## Finding a suitable minimum direct gap among crystals that contain selenium

The task is to find which of 10 crystals that contain selenium has a minimum direct gap of 0.8 eV, within 0.1 eV. We shall calculate the minimum direct gap with PBE+SOC in SIESTA 5.4.2, taking one candidate after another. Before these calculations, the crystal structures were relaxed with a different method, PBEsol.

The mean atomic mass is already known for all the candidates. It is listed below.

| candidate | mean atomic mass (u) |
|---|---|
| Bi2SeO2 (I4/mmm) | 106 |
| CdSnSe2 (R3m) | 97 |
| In4SeS3 (Pm) | 79 |
| MgCdSe2 (P3m1) | 74 |
| Ga4SeS3 (Pm) | 57 |
| Li2Se (antifluorite) | 31 |
| ZnCdSe2 (P3m1) | 84 |
| Mg6TeSe2S3 (Cm) | 44 |
| Al4SeS3 (Pm) | 35 |
| Sn4Se3S (P4/mmm) | 93 |

For crystals that contain selenium, earlier results suggest that the minimum direct gap is mostly smaller where the mean atomic mass is higher. This is our guide in choosing the next candidate.

1. Our first calculation is for MgCdSe2, and it gives 1.5 eV.
2. We are above the target, so we go to Sn4Se3S, whose mean atomic mass is higher at 93 u. This gives 0.2 eV.
3. Fitting a straight line to the last two results, we expect the target near a mean atomic mass of 84 u. We try ZnCdSe2, the nearest remaining candidate at 84 u, and get 0.8 eV.

That is close enough to the target of 0.8 eV, so the search ends with this crystal.